The search covers 9 crystals of three elements, looking for a mean nearest-neighbour distance of 2.42 Å within 0.02 Å. I calculated the mean nearest-neighbour distance for one candidate at a time, with SOGGA11 in VASP.

The mean atomic mass of every candidate was known beforehand. Here it is:

```
candidate  structure  mean atomic mass (u)
Lu2BiN        P4/nmm                143.23
ScGaN2        P4/nmm                 35.67
Al2WMo5        P-4m2                 89.69
Ga4BiP3        P-43m                 72.60
Cu3PS4         P-43m                 43.73
SiGe4Sn3       P-43m                 84.34
V2GaC       P6_3/mmc                 45.90
V3MoN4         P-6m2                 38.10
Al2RuMo5       P-4m2                 79.35
```

For crystals of three elements, earlier results suggest a trend: the mean atomic mass and the mean nearest-neighbour distance tend to rise together, so those with a higher mean atomic mass mostly have a larger mean nearest-neighbour distance. This guides which one to pick. The search begins with Al2WMo5. Its mean nearest-neighbour distance is 2.55 Å. The value is too high. Going to a lower mean atomic mass leads to Ga4BiP3 at 72.60 u, which gives 2.43 Å. That is close enough to 2.42 Å, so the search stops with this crystal.